### The biaxial strain in the (001) plane at which Y2BiO2 (I4/mmm) reaches a given density

At which biaxial strain in the (001) plane does the density of Y2BiO2 (I4/mmm) reach 7.154 g/cm³, within 0.010 g/cm³? Calculations with PBEsol in the unnamed code answer this. The choice of setting is limited to -0.75, 0, +0.75 and +1.5 %.

At 0 %, the first run gives 7.078 g/cm³. The current value is too low. Physics tells us that stretching a crystal usually lowers its density. This points to −0.75 %, which gives 7.151 g/cm³. The value lies within the tolerance, so we stop.